**Crystals that contain tantalum: identification of a crystal with a specified formation energy**

Task: among 12 crystals that contain tantalum, find one with a formation energy of -2.703 eV/atom ± 0.040 eV/atom. Candidates are calculated one by one with PBE+D3(BJ) in GPAW. Known mean atomic masses of the candidates:

```
candidate,mean atomic mass (u)
ZrHfTaVTe8 (P2/m),126.87
TaWMo2Se8 (P3m1),99.04
Ta2NbWSe8 (P3m1),105.87
Zr2HfTaS8 (P3m1),66.53
TaBiF8 (Cmmm),54.19
Ta2SeS3 (P3m1),89.51
TaBiCl8 (P2),67.35
TaMoTe2Se2 (P3m1),115.01
TaS2 (Pa-3),81.69
TaWS4 (P-6m2),82.17
TaMnS4 (P-6m2),60.69
ZrTaTe3S (Pm),114.51
```

Earlier results for crystals that contain tantalum show that those with a higher mean atomic mass mostly have a higher formation energy. This trend, which holds for crystals that contain tantalum, was used to guide the choice.

For Zr2HfTaS8, taken first, the formation energy is found to be -1.535 eV/atom.

Since the result is too high, TaBiF8 follows, its mean atomic mass being lower at 54.19 u. It gives -2.731 eV/atom.

This crystal is the one sought, and the search ends here.